This page tracks a search: what strain along [111] under uniaxial stress brings the minimum direct gap of BaZrO3 (cubic perovskite) to 3.372 eV, to within 0.007 eV? The calculations use PBE in Elk. We relax the crystal structures with LDA before these calculations. We pick the answer from 0, +0.8, +1.6 and +2.4 %, because those are the only settings we can run.

Starting at 0 %, we obtain 3.456 eV. We begin at the edge of the range and get a value that is too high. This leaves one direction open, so we continue with +1.6 % and obtain 3.367 eV. With this result inside the tolerance, the search is complete.